The task was to find the pressure that brought the density of AlInO3 (P6_3/mmc) to 5.69 g/cm³, within 0.01 g/cm³. Calculations were done with PBE in VASP. The search was limited to the settings for which runs were possible, namely 0, 3, 6 and 9 GPa.

A first run at 0 GPa gave 5.60 g/cm³. 3 GPa came next and gave 5.69 g/cm³. It was chosen because the value had been too low and pressure raises the density. The value was within the tolerance, which ended the search.